The target is a mean nearest-neighbour distance of 2.4957 Å for Sc3Co2Ge3 (Cmcm), with a tolerance of 0.0010 Å. We vary the biaxial strain in the (001) plane and calculate each setting with PBEsol in Quantum ESPRESSO. Keep in mind that calculations can be run only at -2, -1, 0, +1 and +2 %, so the answer has to be one of these settings.

A first run at 0 % yields 2.4929 Å. The result so far is too low, and stretching a crystal usually moves its atoms apart. On that basis the search continues with +1 %, which returns 2.4988 Å. No setting reaches the target of 2.4957 Å within the tolerance. The neighbouring settings 0 % and +1 % give results on either side of it, but neither is close enough. The closest is 0 %, with 2.4929 Å. A straight line between the two results reaches the target at about +0.5 %.